**Search among crystals that contain hafnium for a chosen density**

Among 14 crystals that contain hafnium, one is sought whose density lies within 0.200 g/cm³ of 5.261 g/cm³. Candidates are calculated one after the other, using PBE in SIESTA. Each candidate is listed below with its mean atomic mass, which is already known.

```
candidate	structure	mean atomic mass (u)
ZrHf2RuN4	Pmmm	76
HfWO5	Pmn2_1	63
Ba2SrHf3O9	P-3m1	69
Li4ZrHfO6	C2	33
HfGe3O8	Cmmm	44
Hf2CN	P4/mmm	96
Y4Hf2TiSnO14	C2/m	50
ZrHf2Pb3O9	Cm	81
Hf2NbN2	R3m	96
Sr2ZrHfO6	Amm2	54
HfSiS	P4/nmm	80
Zr2HfTiN4	P4mm	58
Zr7HfC6N2	C2/m	57
Sr2HfTiO6	P4/mmm	50
```

Within crystals that contain hafnium, the density is mostly higher where the mean atomic mass is higher. Earlier results show this trend. It guides which candidate comes next.

The first candidate is Sr2HfTiO6. Its density comes out at 6.240 g/cm³.

Too high. HfGe3O8 is chosen next for its lower mean atomic mass of 44 u. The result is 6.731 g/cm³.

The run for HfGe3O8 went the wrong way. The mean atomic mass evidently does not settle the outcome by itself. Since the value was above the target, Li4ZrHfO6 was tried next, with a lower mean atomic mass of 33 u. The result was 5.262 g/cm³.

The crystal meets the target. No further candidates are needed.